# Finding the biaxial strain in the (001) plane at which SrHF (half-Heusler) reaches a target in-plane stress

Calculations with PBEsol in VASP were used to determine the biaxial strain in the (001) plane at which SrHF (half-Heusler) attains an in-plane stress of 1.56 GPa, within 0.20 GPa. Within this study, runs can be made at -1.5, -0.75, +0.75 and +1.5 % and at no other setting.

A first calculation at -1.5 % results in -1.67 GPa. At this stage the result was too low. It is known that more stretching needs more tensile stress, so +0.75 % was chosen next, giving 0.79 GPa.

Linear estimation from the last two results places the target near +1.45 %, so we ran +1.5 %, which yields 1.57 GPa. No further settings were tried, as this value falls within the tolerance. The search thus required three runs.

Below, each run discussed in this section is listed in the sequence in which it was made.

| strain (%) | in-plane stress (GPa) |
|---|---|
| -1.5 | -1.67 |
| 0.75 | 0.79 |
| 1.5 | 1.57 |